**The ionisation energy across films that contain oxygen: finding a match to a target**

Here the search runs over 9 films that contain oxygen, seeking an ionisation energy of 6.733 eV within 0.100 eV. We compute one candidate at a time, with PBE in VASP 6.6.1. The following table collects the mean nearest-neighbour distance of the candidates, as found in earlier calculations.

<table>
<tr><th>candidate</th><th>crystal structure</th><th>film</th><th>mean nearest-neighbour distance (Å)</th></tr>
<tr><td>LaLu2AlO6(11-20)</td><td>–</td><td>8 Å, Al at the surface</td><td>1.9581</td></tr>
<tr><td>Mg3Zn2O5(001)</td><td>Immm</td><td>22.7 Å</td><td>2.1039</td></tr>
<tr><td>Mg3SeO2(11-20)</td><td>P-3m1</td><td>5.0 Å</td><td>2.1677</td></tr>
<tr><td>HfSiO4(10-10)</td><td>P6_3mc</td><td>5.1 Å</td><td>1.7004</td></tr>
<tr><td>NbVO5(100)</td><td>Pmn2_1</td><td>9.3 Å</td><td>1.7487</td></tr>
<tr><td>Si2SeO3(001)</td><td>–</td><td>7 Å, Se at the surface</td><td>1.7013</td></tr>
<tr><td>La2SO6(001)</td><td>C2/c</td><td>16.1 Å</td><td>1.8679</td></tr>
<tr><td>Na2Ag2TeO(100)</td><td>Cmm2</td><td>16.3 Å</td><td>2.2085</td></tr>
<tr><td>Ga2O3(0001)</td><td>R-3c</td><td>6.8 Å</td><td>1.8871</td></tr>
</table>

Among films that contain oxygen, a larger mean nearest-neighbour distance has mostly gone together with a lower ionisation energy in earlier results, and we use this to choose.

For the first candidate, La2SO6(001), the calculation gives 4.916 eV. Too low. The next candidate, HfSiO4(10-10), has a smaller mean nearest-neighbour distance (1.7004 Å) and gives 7.610 eV. The linear estimate from the last two results places the target near a mean nearest-neighbour distance of 1.7549 Å. The closest remaining candidate is NbVO5(100), at 1.7487 Å, which yields 6.782 eV. That matches 6.733 eV within the tolerance, so this crystal is the one sought, found after three runs.